One candidate at a time, the ionisation energy of 11 films that contain hafnium is calculated with PBEsol in GPAW until one comes to 5.57 eV, within 0.05 eV. The band gap of each candidate is known from previous calculations:

| candidate | crystal structure | film | band gap (eV) |
|---|---|---|---|
| HfTeO(11-20) | P3m1 | 8.8 Å | 1.1 |
| SrHf2PbO6(100) | I-42m | 8.6 Å | 2.9 |
| ZrHfO4(110) | I4_1/a | 7.1 Å | 3.5 |
| HfSiC2(11-20) | R3m | 6.6 Å | 0.8 |
| Hf2In2O7(010) | C2/m | 4.5 Å | 2.5 |
| HfSiO4(110) | I4_1/amd | 7.0 Å | 4.3 |
| SrHfO3(100) | I4/mcm | 5.7 Å | 3.7 |
| Hf2SO3(100) | – | 10 Å, S at the surface | 1.5 |
| RbHfAgTe3(010) | P2_1/m | 4.2 Å | 1.4 |
| Sr2HfSnO6(100) | I4/m | 11.4 Å | 2.7 |
| Hf5Se2O8(100) | – | 12 Å, Se at the surface | 0.3 |

The choice follows a trend seen in earlier results for films that contain hafnium: where the band gap is larger, the ionisation energy is mostly higher.

The search starts with Hf2In2O7(010), which gives 6.59 eV.

This is too high, so the next candidate has a smaller band gap: HfTeO(11-20), with 1.1 eV. It gives 5.56 eV.

It matches the target of 5.57 eV. Search complete after two runs.